A crystal with the target maximum gap near the Fermi level among germanium-doped crystals

I looked for a crystal among 9 germanium-doped crystals whose maximum gap near the Fermi level is 3.2 eV, allowing 0.1 eV either way, using r2SCAN+rVV10 in the unnamed plane-wave code on one candidate at a time. From earlier calculations I already have the distance to the site's neighbours for every candidate, listed below.

```
candidate,crystal structure,defect,mean distance to neighbours (Å)
ZnS,zinc blende,"Ge-doped, cell of 32 atoms",2.567
Ta2O5,C2/c,"Ge-doped, cell of 28 atoms",1.901
GaBO3,R-3c,"Ge-doped, cell of 40 atoms",1.769
HgSe,P3_221,"Ge-doped, cell of 24 atoms",2.654
YGaO3,Pnma,"Ge-doped, cell of 40 atoms",2.011
ZnAg2SnS4,I-42m,"Ge-doped, cell of 32 atoms",2.246
Al2Os,I4/mmm,"Ge-doped, −1.6% biaxial strain in the (001) plane, cell of 48 atoms",2.797
WTe2,P6_3/mmc,"Ge-doped, cell of 24 atoms",2.492
In2O3,R-3c,"Ge-doped, cell of 30 atoms",1.965
```

The choice is guided by earlier results for germanium-doped crystals, where a larger distance to the site's neighbours has mostly come with a smaller maximum gap near the Fermi level.

I start with Ge-doped ZnAg2SnS4, which gives 0.7 eV.

To bring the value up I go to a smaller distance to the site's neighbours: Ge-doped GaBO3 at 1.769 Å gives 3.2 eV.

This crystal meets the target within the tolerance, and I stopped after two runs.